For Cu2HgGeS4 (I-42m), we seek the biaxial strain in the (110) plane giving a maximum zone-centre phonon frequency without LO shift of 374.21 cm⁻¹, with a tolerance of 0.70 cm⁻¹, from PBEsol calculations carried out in the unnamed plane-wave code. Calculations are available only at -1, -0.5, 0, +0.5 and +1 %.

A first run at 0 % returns 367.15 cm⁻¹.

This is below the target, and a single run does not show which way to move, so a second run is made at +1 %. It gives 360.51 cm⁻¹.

From the last two runs, a linear estimate puts the target at about -1.06 %. The closest available setting is -1 %, which gives 374.00 cm⁻¹.

This result lies within the tolerance, which ends the search after three runs.